The search covers 13 crystals that contain boron. The goal is a band gap of 1.4 eV, within 0.1 eV. Each candidate is calculated in turn with LDA in Quantum ESPRESSO. The structures were not relaxed with the method used here. They were relaxed with r2SCAN+D3(BJ) first.

The candidates and their known mean atomic mass are as follows:

```
candidate  structure  mean atomic mass (u)
AlB2N3           R32                    15
ScB5N6         P-62m                    15
AlGaBN3           Cm                    25
AlB5PN5         P3m1                    15
B2AsN             C2                    28
B2AsN           Cmm2                    28
B2SbN           Cmm2                    39
InBN2           Pmm2                    38
AlB3P2N2        P3m1                    19
AlB3P4          Imm2                    23
InB5N6         P-62m                    21
AlB5N6         P-62m                    14
B4PN3           R-3m                    15
```

In crystals that contain boron, mean atomic mass and band gap mostly move in opposite directions, according to earlier results. So a higher mean atomic mass points to a smaller band gap. This guides the choice.

First comes B2SbN, with a band gap of 0.0 eV.

The result lies below the target. Next is B2AsN (C2), with a lower mean atomic mass of 28 u. It gives 1.3 eV.

This crystal matches the target. The search ends after two runs.